# Matching a desired volume per atom across crystals of four elements

The question here is which of 13 crystals of four elements has a volume per atom of 13.00 Å³, within 0.60 Å³, with the volume per atom calculated for one candidate at a time at the PBEsol level in VASP. The following table records the mean atomic mass, already known for every candidate.

| candidate | structure | mean atomic mass (u) |
|---|---|---|
| Ti2Ta2Si3Ge | Pmmm | 76.8 |
| MnCoCuPt | Pmmm | 93.1 |
| SnPb5Se3S3 | Cm | 124.0 |
| Ca2Ti2MnO8 | C2/m | 27.6 |
| TaAsSe2O2 | Cmmm | 74.3 |
| TaVCN | Pmm2 | 64.5 |
| CeIn3Hg2Rh | P-4m2 | 141.2 |
| EuVSO2 | P4/mmm | 53.4 |
| Si6GeSn4C | P-4m2 | 60.7 |
| CdFe4P4S | I4/mmm | 49.2 |
| In2BiSbSe4 | C2/m | 109.5 |
| AlGaIn2N4 | Pm | 47.8 |
| ZnCd4Se2S3 | R3m | 76.9 |

Earlier results for crystals of four elements show that those with a higher mean atomic mass mostly have a larger volume per atom, and this trend guided the choice of candidates.

The first calculation, for SnPb5Se3S3, returns 26.69 Å³.

Too high a result leads next to CdFe4P4S, whose mean atomic mass of 49.2 u is lower, and the calculation gives 17.13 Å³.

The value lies above the target, which points to a candidate whose mean atomic mass is lower. For Ca2Ti2MnO8, with 27.6 u, the result is 11.85 Å³.

Because the last value is too low, AlGaIn2N4 is chosen next for its higher mean atomic mass of 47.8 u, yielding 13.14 Å³.

As this result meets the target within the tolerance, this crystal is the one being looked for, and the search was complete after four runs.